## Effective electron mass across crystals that contain indium: finding a match to the target

Among 10 crystals that contain indium, I looked for one with an effective electron mass of 0.100 mₑ (within 0.020 mₑ), calculating the candidates one after another with GLLB-SC in GPAW. The crystal structures were relaxed beforehand with PBE. Here are the values of band gap for the candidates, all from earlier calculations:

```
candidate          band gap (eV)
Ga3InN4 (Cm)               1.749
GaInN2 (Pmn2_1)            1.018
Al3InP4 (Cm)               2.801
Al4InBN6 (P3m1)            2.418
AlGa3In2N6 (Cm)            1.975
Al5InN6 (P3m1)             2.578
NaInO2 (R-3m)              4.223
YScIn2N4 (Fmmm)            2.251
Ga3InN4 (Amm2)             1.479
Sc3AlIn2N6 (C2/m)          3.460
```

Among crystals that contain indium, earlier results indicate that a larger band gap usually goes with a larger effective electron mass. That trend is used to guide the search.

NaInO2 was calculated first and gives an effective electron mass of 0.373 mₑ. That is too high, so the next candidate should have a band gap that is smaller: Al3InP4, with 2.801 eV. It gives 0.412 mₑ. For Al3InP4 the value went the wrong way despite the rule of thumb, which shows that the band gap alone does not decide the outcome. Even so, the search goes on. As the result lies above the target, the search continues with GaInN2, where the band gap is smaller at 1.018 eV, and obtains 0.094 mₑ. This is the crystal we were looking for, so the search stops here.